Searching crystals that contain selenium for a given band gap

Among 10 crystals that contain selenium, we are looking for one with a band gap of 0.77 eV, within 0.06 eV. We compute the band gap for one crystal after another, using PBEsol in ABINIT.

Earlier calculations give us the formation energy of every candidate, as listed here:

```
candidate    structure  formation energy (eV/atom)
MgZn3Se4            Cm                       -0.79
Zn2HgTe2Se        P3m1                       -0.32
GaSe            I4/mmm                       -0.40
Cu2AgSbSe4       I-42m                       -0.12
HgPb2Te2Se        P3m1                       -0.16
LiSiBSe4           I-4                       -0.50
Sn2Bi2Te4Se         Cm                       -0.22
Ta3NbSe16I2       F222                       -0.58
ZnBeTeSe          P3m1                       -0.52
Mg3HgTe3Se         R3m                       -0.71
```

Earlier results for crystals that contain selenium show that those with a higher formation energy mostly have a smaller band gap, and we use this to guide the choice.

Starting with Ta3NbSe16I2, the band gap is 0.19 eV.

As the result falls short of the target, Mg3HgTe3Se, with a lower formation energy of -0.71 eV/atom, is calculated next and gives 0.79 eV.

This result is close enough to 0.77 eV, which makes it the crystal we were after.